## Which of the crystals of the CsCl type reaches a target maximum atomic spin moment

Among 16 crystals of the CsCl type, we look for one with a maximum atomic spin moment of 0.826 μB, within 0.100 μB, calculating each candidate separately with PBEsol in CP2K 2026.2.

The table lists the mean nearest-neighbour distance of each candidate, taken from earlier calculations.

| candidate | mean nearest-neighbour distance (Å) |
|---|---|
| MnHg | 2.84 |
| FeRh | 2.58 |
| CoSi | 2.39 |
| MnZn | 2.57 |
| FePd | 2.61 |
| TaCo | 2.64 |
| CoPt | 2.58 |
| MnRh | 2.59 |
| MnAu | 2.75 |
| MnPd | 2.67 |
| MgMn | 2.82 |
| RhRu | 2.63 |
| CoSn | 2.74 |
| CoCu | 2.43 |
| GaFe | 2.48 |
| TiCo | 2.55 |

Earlier results indicate that, for crystals of the CsCl type, the maximum atomic spin moment is mostly larger where the mean nearest-neighbour distance is larger. The choice of candidates follows this pattern. Calculating MgMn first gives a maximum atomic spin moment of 4.641 μB. Since the value is too high, we turn to GaFe, with a smaller mean nearest-neighbour distance of 2.48 Å. The result is 0.848 μB. That matches the target of 0.826 μB, so this is the crystal that was sought.